For ZrS2 (CdI2 type), the volume per atom depends on share of S replaced by Se. The aim is a value of 23.415 Å³, within 0.100 Å³. The calculations are done with MACE-MPA-0+D3(BJ) in MACE. The settings at which a calculation may be performed are restricted to 0, 25, 50, 75 and 100 %.

The search begins at 75 %. There the value is 23.957 Å³. The value is too high. With one run, the direction is open. A second run at 100 % yields 24.572 Å³. A linear estimate puts the target near 53 %. The nearest setting available is 50 %. There the result is 23.406 Å³. The target is met within the tolerance. That ends the search after three runs.